Using SCAN in VASP, the pressure was adjusted from run to run to bring the mean nearest-neighbour distance of GaN (wurtzite) to 1.929 Å, within 0.001 Å. The available settings are limited to 0, 1.5, 3, 4.5 and 6 GPa.

A first calculation at 0 GPa returns 1.947 Å. The current value is too high, and pressure usually brings the atoms closer together. The search therefore continued with 3 GPa, which produced 1.938 Å.

On a straight-line estimate the target falls at about 6.0 GPa, so the next run is at the nearest setting, 6 GPa. It gives 1.930 Å. That lies close enough to 1.929 Å, and the search stops after three runs.